# MgSiP2 (I-42d): strain along [001] under uniaxial stress required for a specified volume per atom

This search looks for the strain along [001] under uniaxial stress that brings the volume per atom of MgSiP2 (I-42d) to 21.12 Å³, to within 0.01 Å³, using PBE calculations in GPAW 26.7.0. Calculations can be performed at -1.6, -0.8, 0, +0.8 and +1.6 % only.

The initial run is made at 0 % and gives 21.22 Å³. It is known that stretching a crystal usually gives it more volume. As the value so far is too high, −0.8 % is the appropriate next setting. It yields 21.17 Å³. From the last two runs, a linear estimate places the target at about −1.60 %. At −1.6 %, the nearest setting available, the result is 21.12 Å³. This value is close enough to the target, and the search stops here.